Screening of films with (10-11) faces for a target minimum direct gap

The search concerns which of 12 films with (10-11) faces has a minimum direct gap of 3.594 eV to within 0.100 eV. Candidates are evaluated one by one using PBEsol in VASP 6.6.1.

Values of the mean nearest-neighbour distance from earlier calculations are given below for all candidates.

```
candidate        crystal structure                    film  mean nearest-neighbour distance (Å)
La2O3(10-11)                 P-3m1                  11.8 Å                                2.275
Li2ZrN2(10-11)               P-3m1                  10.0 Å                                1.984
TiO2(10-11)                 P3_221                   7.8 Å                                1.808
Na3Sb(10-11)              P6_3/mmc                   8.3 Å                                3.126
LuInO3(10-11)                  R-3                   9.2 Å                                2.099
CaZn2Sb2(10-11)              P-3m1                  13.6 Å                                2.730
SrZn2Sb2(10-11)              P-3m1                   6.9 Å                                2.729
Ti2O3(10-11)                  R-3c                   4.2 Å                                1.865
AlGaO3(10-11)                  R-3                   4.0 Å                                1.833
BaCd2Sb2(10-11)              P-3m1                   3.7 Å                                2.930
Al2O3(10-11)                  R-3c                   3.9 Å                                1.731
SrCd2Sb2(10-11)                  –  7 Å, Sr at the surface                                2.932
```

Earlier results for films with (10-11) faces show that a larger mean nearest-neighbour distance mostly goes with a smaller minimum direct gap, and this trend is used to guide the choice of candidates.

1. CaZn2Sb2(10-11) is calculated first and gives 0.432 eV.
2. Since this result is too low, a crystal with a smaller mean nearest-neighbour distance is selected next: Al2O3(10-11), with 1.731 Å, which gives 3.542 eV.

This crystal is therefore the one sought, and the search was ended after two runs.